### Worked example: choosing among films with (100) faces by maximum atomic spin moment

The task is to pick from 8 films with (100) faces the one whose maximum atomic spin moment comes within 0.040 μB of 1.561 μB. Calculations with optB86b-vdW in VASP are run for one candidate at a time. The crystal structures used here had been relaxed beforehand with another method, PBEsol.

The table below lists, for each candidate, the density of states near the Fermi level obtained in earlier calculations.

\begin{tabular}{lrrr}
\hline
candidate & crystal structure & film & DOS within 0.2 eV of the Fermi level (states/eV per atom) \\
\hline
MnAl2FeGe2(100) & – & 8 Å, Fe at the surface & 0.63 \\
MnCrAl2Ge2(100) & – & 8 Å, Cr at the surface & 0.55 \\
MnAlGe(100) & – & 8 Å, Mn at the surface & 0.66 \\
Co3B(100) & Pnma & 7.6 Å & 1.02 \\
MgMnGe(100) & P4/nmm & 9.6 Å & 0.69 \\
HfMnAl2Ge2(100) & – & 8 Å, Hf at the surface & 0.53 \\
Co4Pd3(100) & C2/m & 15.6 Å & 1.04 \\
TiVNiGe(100) & Pmn2\_1 & 6.3 Å & 1.12 \\
\hline
\end{tabular}

Earlier results for films with (100) faces show that density of states near the Fermi level and maximum atomic spin moment mostly move in opposite directions, so that a higher density of states near the Fermi level tends to go with a smaller value of maximum atomic spin moment. We use this to guide the choice among the candidates.

1. First we calculate Co4Pd3(100) and obtain a maximum atomic spin moment of 1.881 μB.
2. This is too high, so we turn to a crystal with a higher density of states near the Fermi level: TiVNiGe(100), whose density of states near the Fermi level is 1.12 states/eV per atom. It gives 1.557 μB.

TiVNiGe(100) meets the target with 1.557 μB, after two runs.